This search looked for the biaxial strain in the (100) plane that gave Fe3Ni2 (P4/mmm) a volume per atom of 11.42 Å³, within 0.02 Å³. The volume per atom was calculated with PBE, using VASP. Because runs were possible at -0.75, 0, +0.75 and +1.5 % only, the search was restricted to this set of settings.

The first setting tried was +1.5 %, and the result was 11.67 Å³.
At this point the value was too high. From physics, stretching a crystal usually gives it more volume. Following this, +0.75 % was run next and gave 11.54 Å³.
The last two runs, joined by a straight line, pointed to about +0.06 %. Since the nearest available setting was 0 %, the run was made there. It gave 11.41 Å³.
This met the target of 11.42 Å³ within the tolerance, so the search was complete.